At what biaxial strain in the (010) plane does the strain normal to the plane of CaZn3O4 (Amm2) reach 0.99 %, to within 0.20 %? This is answered with a series of rigid-ion Morse calculations in LAMMPS. Runs are possible at -2, -1, +1 and +2 % and at no other setting.

At -2 %, the initial run yields 2.23 %. At this point the result is too high. It is known that a crystal that is stretched in a plane usually gets thinner across it, so the search moves to -1 %, obtaining 1.11 %. This meets the target of 0.99 % within the tolerance, which concludes the search.